At which strain along [100] under uniaxial stress does the minimum direct gap of MgZnO2 (C2/m) come to 4.45 eV, within 0.01 eV? The question was answered with HSE06@PBE calculations carried out in GPAW 26.7.0. Before these calculations, all structures were relaxed with PBEsol. Runs are available at -3.6, -2.4, -1.2 and 0 % and at no other settings, which means the setting in question can only be one of these.

At 0 %, the first value obtained is 4.34 eV. The first run sat at one end of the available settings, and its value came out too low. That left settings on one side only, so the search moved to -2.4 %, which gave 4.42 eV. A linear estimate from the last two results places the target near -3.3 %. The closest setting available is -3.6 %, where the value is 4.45 eV. That is close enough to 4.45 eV to fall within the tolerance, and no further runs were needed.